Calculations with PET-MAD-S 1.6+D3(BJ) in UPET are used to find the strain along [11-20] under uniaxial stress that brings the mean nearest-neighbour distance of W2Se3S (P-6m2) to 2.478 Å, within 0.001 Å. Calculations are available only at the following settings: -3, -2, -1 and 0 %.

The first run, at -1 %, gives 2.484 Å. The value so far is too high. Since stretching a crystal usually moves its atoms apart, the next run uses -2 %, which gives 2.478 Å. The result meets the target of 2.478 Å within the tolerance, so no further run is needed. The search took two runs.